Finding the share of P replaced by As that sets the lattice parameter a of CaHgP (P-62m)

The goal is a lattice parameter a of 7.594 Å for CaHgP (P-62m), within 0.010 Å. We vary the share of P replaced by As and calculate with PBE in VASP. Calculations are available only at 0, 33.3, 66.7 and 100 %.

A first run at 66.7 % yields 7.729 Å. This exceeds the target. A single run gives no direction. At 33.3 %, the result is 7.666 Å. The change was in the right direction but too small. We go further, to 0 %, and obtain 7.587 Å. This value is close enough to 7.594 Å. The search is complete after three runs. An interpolation between the runs places exactly 7.594 Å at about 3.0 %.